# Which strain along [0001] under uniaxial stress yields the wanted minimum direct gap for SiO2 (P3_221)

Task: find the strain along [0001] under uniaxial stress at which the minimum direct gap of SiO2 (P3_221) reaches 8.450 eV, within 0.008 eV. Calculations with PBE0@PBE in GPAW answer this. Structures come from an earlier relaxation with PBE. At 0, +1, +2 and +3 % a run is possible, and at no other setting.

At 0 %, the first result is 8.603 eV. Already at an end of the range, the first run gave a value that is too high. That leaves settings on one side only. Next is +2 %, which gives 8.550 eV. The change helped but did not suffice. At +3 %, further along, the value is 8.447 eV. Here the search ends, since the result is within the tolerance.